# Picking a crystal by its minimum direct gap among crystals of three elements

Take 14 crystals of three elements. We're looking for a minimum direct gap of 2.053 eV, to within 0.100 eV. We compute one candidate at a time, with PW91 in FLEUR MaX-R8.1. One thing to know: the crystal structures came from an earlier relaxation with PBEsol.

The table lists the mean atomic mass for each candidate. We have those numbers already.

<table>
<tr><th>candidate</th><th>structure</th><th>mean atomic mass (u)</th></tr>
<tr><td>MgZnTe2</td><td>R3m</td><td>86</td></tr>
<tr><td>NaZnAs</td><td>P4/nmm</td><td>54</td></tr>
<tr><td>Rb2SnBr6</td><td>Fm-3m</td><td>85</td></tr>
<tr><td>Sc3InN4</td><td>R-3m</td><td>38</td></tr>
<tr><td>ZnCdSe2</td><td>P3m1</td><td>84</td></tr>
<tr><td>Ag2SnBr6</td><td>Fm-3m</td><td>90</td></tr>
<tr><td>MgZnO2</td><td>R-3m</td><td>30</td></tr>
<tr><td>Mg3ZnO4</td><td>Pmmm</td><td>25</td></tr>
<tr><td>Zn2TeSe</td><td>P-4m2</td><td>84</td></tr>
<tr><td>ZrHf2O6</td><td>I4/mmm</td><td>60</td></tr>
<tr><td>SrMg2As2</td><td>P-3m1</td><td>57</td></tr>
<tr><td>Pb3Te2S</td><td>I4/mmm</td><td>151</td></tr>
<tr><td>HfTiO4</td><td>P4/mmm</td><td>48</td></tr>
<tr><td>InAlN2</td><td>R-3m</td><td>42</td></tr>
</table>

For crystals of three elements, a higher mean atomic mass mostly goes with a smaller minimum direct gap. That is what earlier results show. So it guides our choice.

Start with Sc3InN4. It comes out at 1.660 eV. Below target. Next is Mg3ZnO4, whose mean atomic mass is lower, at 25 u. We get 3.560 eV. Put a straight line through the last two results. It puts the target at a mean atomic mass of about 35 u. Of those left, MgZnO2 comes closest, at 30 u. It gives 3.024 eV. So the search ends without a match. From what we have seen, and from the rule we used, the right crystal would have its mean atomic mass between 30 u and 38 u. No remaining candidate has that. The closest was Sc3InN4, with 1.660 eV.